## Finding the strain along [001] under uniaxial stress that gives NiPdGe2 (Pmn2_1) a chosen uniaxial stress

For NiPdGe2 (Pmn2_1) we are looking for the strain along [001] under uniaxial stress that gives a uniaxial stress of −0.783 GPa, with a tolerance of 0.100 GPa. The calculations use PBE in the unnamed code. Keep in mind that runs are possible only at -1, -0.5, +0.5 and +1 %, and at no other setting.

First we try +0.5 %. The result is 0.478 GPa. Here the physics tells us where to go: more stretching needs more tensile stress. Our value is too high, so we step to −1 % and get −0.981 GPa. Since the results at −1 % and +0.5 % fall on opposite sides of the target, we go to −0.5 %, between the two. That gives −0.492 GPa. We end up with −1 % and −0.5 %, two neighbouring settings whose results bracket −0.783 GPa without either falling within the tolerance. The closer one is −1 %, at −0.981 GPa. A straight line between them crosses the target at about −0.80 %.

The table below lists every run from this section, in the order we ran them.

| strain (%) | uniaxial stress (GPa) |
|---|---|
| 0.5 | 0.478 |
| −1 | −0.981 |
| −0.5 | −0.492 |